At which shear strain between [11-20] and [1-100] does the band gap of LuSiO (R-3m) reach 0.781 eV, within 0.009 eV? Calculations with r2SCAN in the unnamed plane-wave code answer this. The choice is limited to 0, +1.12, +2.25 and +3.38 %, since runs are possible only there.

At +3.38 %, the first run gives 0.707 eV. Too low at the end of the range: the first run leaves only one side to search. Running +2.25 % next gives 0.778 eV. This meets the target of 0.781 eV within the tolerance after two runs.